## Setting the maximum zone-centre phonon frequency without LO shift of SnSeS (single layer) by varying the biaxial strain in its plane

At which biaxial strain in its plane does the maximum zone-centre phonon frequency without LO shift of SnSeS (single layer) reach 294 cm⁻¹, within 2 cm⁻¹? Runs with PBEsol in GPAW answer this. Runs are restricted to 0, +1.2, +2.4 and +4.8 %, and the search is confined to these settings.

The search begins at 0 %, with a result of 327 cm⁻¹.

The search began at the limit of the available settings, and the result there was too high. With only one direction left open, the next run took +1.2 % and returned 319 cm⁻¹.

Drawing a straight line through the last two results puts the target near +5.0 %. The run at +4.8 %, the nearest setting, gives 294 cm⁻¹.

That result is within the tolerance, and the search stops after three runs.